This memo tracks a search: for SrZrO3 (cubic perovskite), what pressure brings the density to 5.32 g/cm³ within 0.01 g/cm³? Each run uses LAK in VASP. The choice is restricted to the settings we can actually run, which are 0, 2.5, 5 and 7.5 GPa.

We start at 0 GPa and get 5.17 g/cm³. So far the result is too low. We know that pressure raises the density, so that points to 5 GPa as the next setting. It gives 5.32 g/cm³. The search ends here, since this is within the tolerance. Total: two runs.